# Searching crystals of three elements for a target maximum zone-centre phonon frequency without LO shift

Which of 12 crystals of three elements has a maximum zone-centre phonon frequency without LO shift of 353.9 cm⁻¹, within 20.0 cm⁻¹? Maximum zone-centre phonon frequency without LO shift is calculated one candidate at a time with PET-OMAD-S in UPET.

From earlier calculations, the candidates have the following volumes per atom.

```
candidate     structure  volume per atom (Å³)
MgInNi2         Heusler                14.192
NaSrSb     half-Heusler                35.997
InSbSe2          I4/mcm                26.437
ZrPtSi     half-Heusler                18.679
Al3InAs4             Pm                24.110
MgHgO2             R-3m                13.268
K2WO4              C2/m                18.188
Sc2InN3           P-3m1                11.612
TaNbP2           P4/mmm                15.847
TaVSe5             I4mm                35.874
AgInTe2           I-42d                33.160
BaW2O6            P-31m                15.166
```

Among crystals of three elements, a larger volume per atom has mostly gone with a lower maximum zone-centre phonon frequency without LO shift in earlier results. The choice follows this.

First candidate: AgInTe2, maximum zone-centre phonon frequency without LO shift 165.7 cm⁻¹.

The value lies below the target, and a candidate with a smaller volume per atom is taken: InSbSe2 (26.437 Å³), which gives 158.5 cm⁻¹.

The result for InSbSe2 goes the wrong way. Volume per atom does not decide everything. Search goes on. Since the value is too low, I chose K2WO4, with a volume per atom of 18.188 Å³, which is smaller. The result is 915.9 cm⁻¹.

By a straight line through the last two points, the target lies near 24.309 Å³ in volume per atom. Al3InAs4 (24.110 Å³) is nearest and gives 356.0 cm⁻¹.

It is within tolerance, so this is the crystal sought.